We want to find the strain along [0001] under uniaxial stress at which CaTiMoO6 (P312) has a density of 4.04 g/cm³, give or take 0.01 g/cm³. The runs use r2SCAN in VASP 6.6.1. For this question the available settings are -2, -1, 0, +1 and +2 %. Intermediate values cannot be run.

The search begins at 0 %, with a result of 4.09 g/cm³. The result so far is too high, and stretching a crystal usually lowers its density. On that basis the search continues with +2 %, which returns 4.03 g/cm³. The result lies within the tolerance, which completes the search after two runs. Interpolation between the runs puts exactly 4.04 g/cm³ at roughly +1.67 %.